Which of 14 crystals that contain lanthanum has a band gap of 3.08 eV, within 0.20 eV? We calculate the band gap one candidate at a time with AM05 in VASP. We relax the crystal structures with PBE before these calculations.

For each candidate we already know the mean atomic mass, as listed below.

```
candidate      structure  mean atomic mass (u)
LaTlCdMoO6         F-43m                  64.8
LaInBi            I4_1md                 154.2
LaGaB2O6              R3                  32.6
NaLaTi2O6           Amm2                  35.4
La3Ti3Al2C2         P4mm                  63.8
LaMgTlMoO6         F-43m                  56.0
K2La2Zr3SnO12       I4mm                  47.0
La2SiGeO7             Cm                  44.6
La2AlCoO6         P4/mmm                  46.0
CaLaSn2O6            R32                  51.2
KLaZr2O6          P4/mmm                  45.6
LaInSb            I4_1md                 125.2
LaSc2GaO6             R3                  39.5
La2GaNiSb4         P-4m2                 111.7
```

Earlier results for crystals that contain lanthanum suggest a rule of thumb. If the mean atomic mass is higher, the band gap is mostly smaller, and this steers the search.

For LaGaB2O6, the first candidate, we get 3.49 eV. We need a lower result, so we take LaSc2GaO6, with a higher mean atomic mass of 39.5 u. The calculation gives 4.26 eV. For LaSc2GaO6, the value goes the wrong way, which shows that the mean atomic mass is not all that counts. Since the value is too high, we try LaTlCdMoO6, which has a higher mean atomic mass (64.8 u). It gives 1.89 eV. Fitting a straight line to the last two results gives about 52.1 u for the mean atomic mass. The closest candidate left is CaLaSn2O6 (51.2 u), which yields 0.00 eV. Contrary to the rule of thumb, the value for CaLaSn2O6 lies further off, so the mean atomic mass is not the whole story. Since the value is too low, we try KLaZr2O6, which has a lower mean atomic mass (45.6 u). It gives 2.98 eV. That makes this crystal the one we want, and we stop here.